At which pressure does SiGe5 (P3m1) have a maximum zone-centre phonon frequency without LO shift of 388.42 cm⁻¹? A deviation of up to 0.80 cm⁻¹ is accepted. The search uses PBE calculations run in CP2K 2026.2. Calculations can be performed at 0, 0.5, 1 and 1.5 GPa and at no other setting.

The first setting is 0 GPa. It yields 371.53 cm⁻¹. The first run used a setting at one end of the range. Its result was too low. Only settings on one side now remain. The next run uses 0.5 GPa. It gives 380.89 cm⁻¹. The last two results define a straight line. It meets the target near 0.90 GPa. The next run is at 1 GPa, the nearest available setting, and gives 384.94 cm⁻¹. Drawing a straight line through the last two runs puts the target at about 1.43 GPa. The run is made at 1.5 GPa, as close as possible. It gives 387.98 cm⁻¹. This lies within the tolerance. The search ends after four runs.

Every run described above appears in the next table. The order matches the order of the calculations.

| pressure (GPa) | max. phonon at Γ, no LO shift (cm⁻¹) |
|---|---|
| 0 | 371.53 |
| 0.5 | 380.89 |
| 1 | 384.94 |
| 1.5 | 387.98 |